The task is to find, among 10 crystals of space group I-4, a crystal whose bulk modulus is 53 GPa within 5 GPa. I run rigid-ion Morse in LAMMPS for one candidate after another.

Earlier calculations give the volume per atom for each candidate, as listed here.

| candidate | volume per atom (Å³) |
|---|---|
| Zr2TiSiO8 | 10.5 |
| TiSiO4 | 20.0 |
| Mg4SiSnO8 | 12.7 |
| ZrTi2SnO8 | 11.1 |
| Mg4ZrGeO8 | 13.3 |
| MgZn4O5 | 11.7 |
| Zn4SiGeO8 | 11.7 |
| ZrSiGeSnO8 | 10.3 |
| Mg4SiGeO8 | 12.0 |
| Zn4SiSnO8 | 12.4 |

I choose the candidates using a trend from earlier results: among crystals of space group I-4, the bulk modulus is mostly lower where the volume per atom is larger.

1. For MgZn4O5, the first candidate, I get a bulk modulus of 145 GPa.
2. Since the value is too high, I move to Mg4SiSnO8, whose volume per atom is larger at 12.7 Å³. The result is 99 GPa.
3. A straight line through the last two results puts the target at a volume per atom of about 13.7 Å³. Of the candidates left, Mg4ZrGeO8 comes nearest (13.3 Å³), and it gives 55 GPa.

So this crystal is the one I wanted, and I stop here.